Matching a target lattice parameter b within crystals of space group P2/m

The question here is which of 8 crystals of space group P2/m has a lattice parameter b of 2.9069 Å, within 0.0300 Å. We calculate the lattice parameter b for one candidate at a time with CHGNet 0.3.0+D3(BJ) in the chgnet package. Here are the candidates with their known mean atomic mass:

| candidate | mean atomic mass (u) |
|---|---|
| MgZnCl4 | 38.58 |
| HfGe3O8 | 43.70 |
| TiGe3O8 | 32.81 |
| ZrSnS4 | 56.36 |
| ZrHfMo2O8 | 49.13 |
| SiGe3O8 | 31.16 |
| Ge3SnO8 | 38.72 |
| HfTiS4 | 59.10 |

To choose among the candidates, we lean on earlier results for crystals of space group P2/m. In those, a higher mean atomic mass mostly came with a larger lattice parameter b.

Our first calculation is for ZrHfMo2O8. The result is 3.5699 Å. The result is above the target, so we move to a lower mean atomic mass and try SiGe3O8, at 31.16 u. It gives 2.8511 Å. A linear estimate from the last two results points to a mean atomic mass of roughly 32.55 u. The closest remaining candidate is TiGe3O8, at 32.81 u, which gives 2.9061 Å. So this crystal matches within the tolerance, and the search stops here.